This entry searches 11 point defects in crystals that contain niobium for one whose defect formation energy is 4.2 eV to within 0.3 eV. Candidates are calculated one after another with PBE, using VASP.

The following table gives, for each candidate, the outward shift of the neighbours obtained in earlier calculations.

```
candidate       crystal structure                                                      defect  mean outward shift of neighbours (Å)
Ti2TaNbSi4                   Pmmm                                Ta vacancy, cell of 31 atoms                                -0.119
Na2NbSbO6                      R3                         Sb-on-Nb antisite, cell of 40 atoms                                 0.018
NbO2                            –                          O vacancy, sheet, cell of 35 atoms                                -0.134
TiNbAl6                      C2/m  Al vacancy (next to 8 Al, 3 Nb and 1 Ti), cell of 23 atoms                                -0.045
TaNb2C3                      Immm                         Ta-on-Nb antisite, cell of 30 atoms                                -0.013
Ti2NbMoN4                    P3m1                  N vacancy (next to 6 Ti), cell of 31 atoms                                 0.051
Nb3Sn                       Pm-3n                                Sn vacancy, cell of 31 atoms                                -0.038
Li2TaNbO6                      R3                   O vacancy (site 1 of 2), cell of 39 atoms                                 0.062
Ta2Nb2Al10CuAg             I4/mmm                                Nb vacancy, cell of 31 atoms                                 0.076
NaLiTaNbO6                     C2                   O vacancy (site 2 of 3), cell of 29 atoms                                 0.045
NbBO4                    I4_1/amd                                 B vacancy, cell of 35 atoms                                 0.087
```

The choice is guided by earlier results for point defects in crystals that contain niobium, in which the outward shift of the neighbours and the defect formation energy mostly rise together.

The calculation for the O vacancy in Li2TaNbO6, the first candidate, yields a defect formation energy of 6.2 eV.

Since the result lies above the target, the next candidate should have a smaller outward shift of the neighbours. The crystal the Sb-on-Nb antisite in Na2NbSbO6, with 0.018 Å, gives 4.1 eV.

The result lies within the allowed deviation from the target, and this crystal ends the search.